The question here is which of 13 crystals of three elements has a maximum zone-centre phonon frequency without LO shift of 214.38 cm⁻¹, within 20.00 cm⁻¹. The maximum zone-centre phonon frequency without LO shift is calculated with SevenNet-0 in SevenNet, one candidate at a time. For each candidate the bulk modulus is already known from earlier calculations. These values are collected below.

```
candidate,structure,bulk modulus (GPa)
LiCuAg,Imma,68.00
Pb6SeS5,P2/m,48.32
Mg3HgS4,Cm,52.39
Ta3V7Ge6,P-62m,177.39
Si5Ge2Pb,R3m,55.91
HfSO5,Pnma,113.69
TaNb2P3,P-3m1,155.02
WSiGe,Cm,166.49
TaSi2C3,P3m1,206.71
Al2CoRu,P4/mmm,194.17
TaNbP2,Pmm2,193.13
Zr4NbN5,Immm,276.22
Al8Cu3Rh,C2,93.87
```

For crystals of three elements, a higher bulk modulus mostly goes with a higher maximum zone-centre phonon frequency without LO shift, as earlier results show. We use this to choose among the candidates.

1. The first candidate is Al2CoRu, and its maximum zone-centre phonon frequency without LO shift comes out as 359.24 cm⁻¹.
2. Being above the target, this points to a lower bulk modulus, so we try WSiGe at 166.49 GPa. It yields 315.58 cm⁻¹.
3. Joining the two most recent results by a straight line, the target should lie at a bulk modulus of roughly 102.33 GPa. We therefore try Al8Cu3Rh (93.87 GPa) and obtain 298.23 cm⁻¹.
4. The value lies above the target, so the next candidate should have a lower bulk modulus. We choose LiCuAg (68.00 GPa) and obtain 296.64 cm⁻¹.
5. The result is too high. Following the rule of thumb, we pick Pb6SeS5, which has a lower bulk modulus of 48.32 GPa, and obtain 224.31 cm⁻¹.

That settles the search: this crystal is the one that was looked for.